We search 12 strontium-doped crystals for a change in volume per atom of 1.5 %, within 0.1 %, calculating one candidate after another with PET-OMAD-S as implemented in UPET. The distance to the site's neighbours of every candidate is already known from earlier calculations. The table below collects these values.

\begin{tabular}{lrrr}
\hline
candidate & crystal structure & defect & mean distance to neighbours (Å) \\
\hline
Ba5Ga5Sn & P-6m2 & Sr-doped, cell of 33 atoms & 3.497 \\
YScInN3 & P3m1 & Sr-doped, cell of 24 atoms & 2.475 \\
CaPd2Ge2 & I4/mmm & Sr-doped, cell of 25 atoms & 3.307 \\
CaPd5 & P6/mmm & Sr-doped, cell of 36 atoms & 3.317 \\
LaRu2P2 & I4/mmm & Sr-doped, cell of 25 atoms & 3.279 \\
NaGe3P3 & Pmc2\_1 & Sr-doped, cell of 28 atoms & 3.089 \\
BaFe2AsP & I4mm & Sr-doped, cell of 25 atoms & 3.582 \\
LaScO3 & Pnma & Sr-doped, cell of 40 atoms & 2.634 \\
BaPtSi3 & I4mm & Sr-doped, cell of 25 atoms & 3.316 \\
BaTaO3 & cubic perovskite & Sr-doped, cell of 40 atoms & 2.847 \\
BaZnSO & Cmcm & Sr-doped, cell of 32 atoms & 2.690 \\
Y2Sc2AlN5 & R3m & Sr-doped, cell of 30 atoms & 2.482 \\
\hline
\end{tabular}

The choice is guided by earlier results for strontium-doped crystals: those whose distance to the site's neighbours is larger mostly have a change in volume per atom that is smaller.

Our first calculation, for Sr-doped YScInN3, yields 1.7 %.

Since the result is above the target, the next candidate should have a larger distance to the site's neighbours. We pick Sr-doped Y2Sc2AlN5 (2.482 Å), which gives 1.4 %.

This is the crystal we were looking for, so the search stops here.